We are looking among 11 films with (11-20) faces for one with a surface energy of 0.9 J/m², give or take 0.1 J/m². Candidates are calculated one by one with LDA in VASP. Earlier calculations give the following mean nearest-neighbour distance for each candidate.

| candidate | crystal structure | film | mean nearest-neighbour distance (Å) |
|---|---|---|---|
| NaSnP(11-20) | P6_3mc | 3.8 Å | 2.5662 |
| Al3NiPd(11-20) | P3m1 | 4.1 Å | 2.4366 |
| GaInAsP(11-20) | R3m | 8.1 Å | 2.4084 |
| CdHgTeS(11-20) | P3m1 | 8.7 Å | 2.5372 |
| PtBi(11-20) | NiAs type | 8.7 Å | 2.7287 |
| HfSiC2(11-20) | P3m1 | 10.0 Å | 1.8986 |
| Hf3TiC4(11-20) | R-3m | 4.8 Å | 2.1795 |
| LiAsO3(11-20) | R-3 | 9.6 Å | 1.8088 |
| Li5Br2Cl3(11-20) | R-3m | 5.4 Å | 2.4558 |
| SnPbTe2(11-20) | R-3m | 4.5 Å | 2.9374 |
| BaCa2Sb2(11-20) | P-3m1 | 7.6 Å | 3.1227 |

For films with (11-20) faces, earlier results point to a trend: as the mean nearest-neighbour distance goes up, the surface energy mostly goes down. So a larger mean nearest-neighbour distance suggests a lower surface energy, and we pick accordingly. The first candidate is BaCa2Sb2(11-20), and its surface energy comes out at 0.7 J/m². Since the value is too low, we try PtBi(11-20), which has a smaller mean nearest-neighbour distance of 2.7287 Å. Result: 0.9 J/m². This crystal fits the requirement, which wraps up the search after two runs.